### In-plane stress of Mg2NiAu (P4/mmm) as a function of biaxial strain in the (110) plane, and where it meets the target

We want to know at which biaxial strain in the (110) plane the in-plane stress of Mg2NiAu (P4/mmm) comes to 0.26 GPa, give or take 0.05 GPa. The calculations were done with PBE in Quantum ESPRESSO 7.5. Keep in mind that we can run it at -1, -0.5, +0.5 and +1 %, and at no other setting.

I started at +1 %, which gave 0.57 GPa. Up to now the value is too high. It is known that more stretching needs more tensile stress. Following that, the search moves on to −0.5 %, where the result is −0.20 GPa. A straight line through the last two runs reaches the target at about +0.40 %. The nearest setting available is +0.5 %, which gave 0.24 GPa. This result is close enough to 0.26 GPa, so no further runs are needed. The search took three runs in total.